For BaSrTi2O6 (Pmm2), the aim is to locate the strain along [001] under uniaxial stress at which the mean nearest-neighbour distance equals 2.0494 Å within 0.0008 Å. The runs below were done with PET-MAD-S 1.6 in UPET. Calculations for this entry are available only at 0, +0.8, +1.6 and +2.4 %.

The opening run is made at 0 % and comes out at 2.0601 Å.
Too high at the extreme setting, so the next run moves inward. At +0.8 % the result is 2.0558 Å.
Still short of the target after a step in the right direction, the next run goes on to +2.4 % and gives 2.0477 Å.
Since the target falls between the values found at +0.8 % and at +2.4 %, +1.6 % is tried next. It gives 2.0515 Å.
No available setting reaches the target of 2.0494 Å within the tolerance. It falls between the results of the neighbours +1.6 % and +2.4 %, of which +2.4 %, with 2.0477 Å, is the closer. Joining the two results with a straight line puts the target at approximately +2.04 %.